Among 11 crystals of space group Pm, one with a density of states near the Fermi level of 0.28 states/eV per atom, within 0.02 states/eV per atom, is sought. Each candidate gets a separate PBE calculation in SIESTA.

Earlier calculations give the mean nearest-neighbour distance of each candidate:

```
candidate,mean nearest-neighbour distance (Å)
Ni4CuAgSn2,2.607
Pt5IrSiGe2,2.478
Ni3IrSi4,2.332
Ti3CoSi4,2.460
Mn3PdIrMo3,2.556
Nb3MoSi4,2.538
PdPt3Ge4,2.528
Co2Ni2SiGe3,2.338
Si3GeSnC3,1.985
NiCu4Ag,2.526
AlGa2AuP4,2.391
```

In earlier results for crystals of space group Pm, those with a larger mean nearest-neighbour distance mostly have a higher density of states near the Fermi level. The choice of candidate follows this trend.

Candidate one is Mn3PdIrMo3, at 1.22 states/eV per atom.

A smaller mean nearest-neighbour distance should lower the result, so Si3GeSnC3 (1.985 Å) follows and gives 0.21 states/eV per atom.

The value falls short of the target, which points to a larger mean nearest-neighbour distance. Ni3IrSi4, with 2.332 Å, gives 0.28 states/eV per atom.

The search ends here. This crystal meets the target of 0.28 states/eV per atom.